# Matching a wanted electron affinity across films that contain aluminium

The task: find one of 12 films that contain aluminium whose electron affinity is 3.87 eV, within 0.07 eV. We calculate candidates one by one with PBE in VASP. Earlier calculations give the band gap of each candidate. The table lists them.

```
candidate           crystal structure    film  band gap (eV)
ScAlN2(10-10)                    R-3m   3.5 Å           1.46
GaAlN2(100)                    Pmn2_1   4.8 Å           1.55
AlIn4As2P3(11-20)                 R3m   8.4 Å           1.22
Al3B2P5(100)                     Imm2   7.2 Å           0.96
AlAs(110)                 zinc blende  22.3 Å           0.99
Al4SbAs2P(11-20)                 P3m1   8.2 Å           1.36
AlGaSbAs(11-20)                   R3m   8.5 Å           0.91
AlCuO2(11-20)                P6_3/mmc   7.2 Å           1.48
Al3In2SbAs4(11-20)                R3m   6.4 Å           0.42
TaAlO4(001)                      P2/c   9.9 Å           2.97
AlInHgO4(11-20)                   R3m   5.0 Å           1.70
Al2GaP3(100)                    I-4m2   5.8 Å           0.51
```

We draw on earlier results for films that contain aluminium. In these, a larger band gap mostly means a smaller electron affinity. That steers the choice.

We start with AlGaSbAs(11-20). The result is 3.98 eV. Above the target. Next comes AlAs(110), with a larger band gap of 0.99 eV. It gives 4.32 eV. Against expectation, AlAs(110) takes us further from the target. Other factors besides the band gap matter. We keep searching. We need a lower value, so we move to a larger band gap. ScAlN2(10-10) has 1.46 eV and gives 2.75 eV. The linear estimate gives a band gap of about 1.12 eV. Of the crystals left, AlIn4As2P3(11-20) lies nearest, at 1.22 eV. We get 3.99 eV. We draw a straight line through the last two points. It predicts the target near a band gap of 1.24 eV. The closest remaining candidate is Al4SbAs2P(11-20) (1.36 eV). Its result is 3.82 eV. This is within the tolerance of the target, and the search stops after five runs.